Matching a target longitudinal speed of sound within a set of crystals that contain indium

Which of 12 crystals that contain indium has a longitudinal speed of sound of 6.333 km/s, within 0.100 km/s? Candidates are calculated one after another with PBE, run in the unnamed plane-wave code. The candidates, with their known mean atomic mass:

```
candidate             mean atomic mass (u)
LuIn3 (Cu3Au type)                     130
In8TeSeS6 (Cm)                          82
Al4In2As5P (Cm)                         62
Ga3In2N5 (C2)                           51
Ga3InSb4 (Amm2)                        101
ZnInTlO4 (R3m)                          64
ScIn2N3 (Cmc2_1)                        53
AlIn2P3 (P3m1)                          58
Sc3AlInN5 (R3m)                         35
GaInO3 (P6_3/mmc)                       47
Al2GaIn3As3P3 (P31m)                    65
GaIn2Sb3 (Imm2)                        111
```

Previous results for crystals that contain indium indicate that a higher mean atomic mass mostly comes with a lower longitudinal speed of sound. Candidates were chosen with this in mind.

The search starts with GaIn2Sb3, for which a longitudinal speed of sound of 3.556 km/s is obtained.

The value lies below the target. A lower mean atomic mass is therefore sought, and ZnInTlO4, at 64 u, gives 4.737 km/s.

To bring the result up, GaInO3 is calculated next, with a lower mean atomic mass of 47 u. It gives 6.422 km/s.

This crystal meets the target. The search was completed in three runs.